### Choosing a crystal with a set minimum direct gap from a group of crystals that contain nitrogen

The question was which of 11 crystals that contain nitrogen would reach a minimum direct gap of 1.87 eV, to within 0.10 eV. To answer it, the minimum direct gap was calculated for one candidate after another with TASK, using VASP 6.6.1. Before these calculations, all structures had been relaxed with HSE06. For all candidates, the mean atomic mass was already available, as shown in the table.

| candidate | mean atomic mass (u) |
|---|---|
| CdGeN2 (Pna2_1) | 53.3 |
| Ga3AsN2 (Cmc2_1) | 52.0 |
| Mg3N2 (P6_3/mmc) | 20.2 |
| Ga3PN2 (Cmc2_1) | 44.7 |
| GaBN2 (R3m) | 27.1 |
| AlGa4InN6 (Cmmm) | 42.1 |
| Si3Sn3N8 (C2) | 39.5 |
| Si3Ge3N8 (C2) | 29.6 |
| Ga3SbN2 (Cmc2_1) | 59.8 |
| SiC2N4 (Pn-3m) | 15.4 |
| AlGaIn2N4 (Cmmm) | 47.8 |

For crystals that contain nitrogen, earlier results had shown that a higher mean atomic mass mostly went with a smaller minimum direct gap. The next candidate was chosen with this in mind.

The first candidate was Si3Sn3N8, with a calculated minimum direct gap of 2.66 eV. The value was too high. The next candidate therefore had a higher mean atomic mass: AlGaIn2N4, with 47.8 u, which gave 1.84 eV. The result was within the tolerance, so this crystal was the one looked for.